The search covers 9 films that contain magnesium. The goal is an ionisation energy of 5.8 eV, within 0.1 eV. Each candidate is calculated in turn with PBEsol+D3(BJ) in GPAW 26.7.0. Before these calculations, all crystal structures had been relaxed with r2SCAN.

The table below gives the band gap of each candidate, taken from earlier calculations.

\begin{tabular}{lrrr}
\hline
candidate & crystal structure & film & band gap (eV) \\
\hline
Mg2Zn4Te3S3(010) & Cm & 18.5 Å & 1.29 \\
MgTe(110) & rock salt & 4.2 Å & 1.54 \\
MgHg2S3(11-20) & P3m1 & 6.2 Å & 1.45 \\
MgHg2Te2S(11-20) & P3m1 & 8.9 Å & 1.14 \\
Mg2Ge(111) & antifluorite & 7.4 Å & 0.65 \\
MgBeSe2(11-20) & P3m1 & 11.6 Å & 2.85 \\
MgZnSe2(10-10) & R-3m & 5.5 Å & 1.01 \\
NaMgF3(001) & Pnma & 5.3 Å & 5.72 \\
MgZnO2(001) & I4\_1/amd & 10.6 Å & 1.41 \\
\hline
\end{tabular}

Among films that contain magnesium, those with a larger band gap mostly have a higher ionisation energy. Earlier results show this. The search uses it. MgTe(110) goes first and gives 5.0 eV. This is below the target. A candidate with a larger band gap is needed, and MgBeSe2(11-20) (2.85 eV) is chosen. It gives 5.8 eV. This crystal is the one sought. No further candidates need checking.